Which pressure gives Si7C (P3m1) a lattice parameter a of 3.547 Å, within 0.004 Å? Calculations with LDA in SIESTA settle this. Only 0, 1.5, 3 and 6 GPa are available as settings for the runs.

Starting at 0 GPa, we obtain 3.623 Å. With the value too high, we turn to 3 GPa, because pressure usually shortens the lattice parameters. This run gives 3.584 Å. A straight line through the last two points meets the target at roughly 5.8 GPa. At 6 GPa, the nearest setting, we get 3.548 Å. That is within the tolerance, so no further runs are needed.